We want to find the biaxial strain in the (0001) plane at which the strain normal to the plane of Ca3Ag3SbAsP (P-6) reaches 0.5 %, within 0.1 %. To answer this, we run SevenNet-0 calculations in SevenNet 0.13.0. Keep in mind that runs are possible at -1, -0.5, +0.5 and +1 % and at no other settings.

Our starting point is -1 %. There the result is 1.0 %. We know that a crystal that is stretched in a plane usually gets thinner across it. With the current value too high, this points to +0.5 % as the next setting, and the run there gives -0.5 %. Fitting a straight line to the last two points, we expect the target at roughly -0.50 %. The closest available choice, -0.5 %, yields 0.5 %. The result is within the tolerance of the target value, so no further runs are needed. In total the search took three runs.